# Crystals of the Cu3Au type with a given transverse speed of sound

Which of 11 crystals of the Cu3Au type has a transverse speed of sound of 2.42 km/s, within 0.05 km/s? The transverse speed of sound is calculated with SevenNet-l3i5 in SevenNet 0.13.0, one candidate at a time. The following values of mean nearest-neighbour distance come from earlier calculations on the candidates.

```
candidate  mean nearest-neighbour distance (Å)
MnAu3                                     2.88
Cu3Pd                                     2.63
CoNi3                                     2.48
Zn3Mo                                     2.75
SrCa3                                     4.00
ScIn3                                     3.21
Ni3Sn                                     2.63
FePt3                                     2.76
NiIr3                                     2.68
InPt3                                     2.87
CuAu3                                     2.87
```

The candidates are crystals of the Cu3Au type. Earlier results for crystals of the Cu3Au type indicate that a larger mean nearest-neighbour distance mostly comes with a lower transverse speed of sound, and this guides which candidate is tried. First candidate: CuAu3, giving 1.19 km/s. Below target, so a smaller mean nearest-neighbour distance is needed. CoNi3, at 2.48 Å, gives 3.39 km/s. The result exceeds the target. Next is Zn3Mo, whose mean nearest-neighbour distance is larger at 2.75 Å, and it gives 2.04 km/s. A linear estimate through the last two points gives a mean nearest-neighbour distance of about 2.67 Å, so NiIr3, at 2.68 Å, is next. It yields 2.39 km/s. With this result the crystal meets the target of 2.42 km/s, after four runs in all.